Among 13 crystals of space group R3, which one has a formation energy of -0.94 eV/atom, to within 0.07 eV/atom? Candidates are calculated one after the other with PBEsol in VASP 6.6.1. Values of the volume per atom from earlier calculations are available for each candidate and are shown in the table below.

```
candidate       volume per atom (Å³)
NbAg2BiO6                       13.6
Y4AlGaN6                        15.0
ZrMn2GeO6                       10.9
Ti2Al9NiPt3                     16.3
LiAgBi2O6                       12.9
Al3GaS6                         17.3
Al2RuBiO6                       10.4
Ag6SbPSe6                       23.1
TiWH2O6                          8.4
MgZn3Si2Sn2O12                  10.2
AlCoBi2O6                       10.9
GaAgSn2O6                       11.8
ZrCdAu6S6                       23.3
```

The selection of candidates is guided by earlier results for crystals of space group R3, in which a larger volume per atom mostly goes with a higher formation energy.

Starting with Ag6SbPSe6, the result obtained is -0.06 eV/atom. Since the result exceeds the target, the next candidate should have a smaller volume per atom. Al3GaS6, at 17.3 Å³, is selected and yields -0.97 eV/atom. The value agrees with the target of -0.94 eV/atom within the tolerance, so this crystal is the one being looked for.